# Screening crystals that contain silicon for a chosen value of minimum direct gap

The question is which of 13 crystals that contain silicon has a minimum direct gap of 3.348 eV to within 0.200 eV. The minimum direct gap is obtained candidate by candidate from PBEsol calculations in SIESTA. The geometries were taken from an earlier relaxation with PBE, a method different from the one used here. Each candidate's mean atomic mass is known already. These values are listed below.

```
candidate             mean atomic mass (u)
Si3N4 (P31c)                         20.04
LuScSi2O7 (C2)                       35.28
Hf3Si3N8 (R3)                        52.27
ZrHf2Si4SnO16 (Immm)                 38.97
SiGe3 (R3m)                          61.49
ZrSi4GeN8 (R3m)                      27.73
Si2SnO6 (C222)                       30.10
Si3SnO8 (C2)                         27.58
ZrSi6C7 (R3m)                        24.56
TiSi2O6 (C2/c)                       22.23
MgSiO3 (Pnma)                        20.08
Mg2SiGeO6 (R3)                       24.53
TiSiC2 (P3m1)                        24.99
```

Earlier results for crystals that contain silicon show that those with a higher mean atomic mass mostly have a smaller minimum direct gap, and we use this to guide the choice of the next candidate.

Beginning with ZrSi6C7, we find a minimum direct gap of 0.950 eV. The result is too low, so we pick Si3N4, which has a lower mean atomic mass of 20.04 u. Its calculation gives 4.515 eV. On a straight line through the last two points, the target corresponds to a mean atomic mass of about 21.52 u. We therefore take TiSi2O6, whose mean atomic mass of 22.23 u is the closest left, and obtain 3.377 eV. We have therefore found the crystal in question and can stop here.